The question is at which share of Sb replaced by N the lattice parameter a of InSb (zinc blende) reaches 5.238 Å, within 0.080 Å. I answered it with PBEsol calculations in VASP 6.6.1. The settings available to me are 0, 25, 75 and 100 %, and nothing in between.

At 25 %, the first result is 6.128 Å. The value is above the target. With a single run the direction is unclear, so I tried 0 %. That gives 6.520 Å. Drawing a straight line through the last two points puts the target near 82 %. The nearest setting I can use is 75 %. It gives 5.374 Å. The direction was right, the distance too short. The next run, at 100 %, gives 4.989 Å. No setting meets the tolerance. 75 % and 100 % are neighbours, and the target of 5.238 Å falls between their results. Both miss it by too much. The nearest is 75 % at 5.374 Å. Interpolating linearly, the target would be reached near 84 %.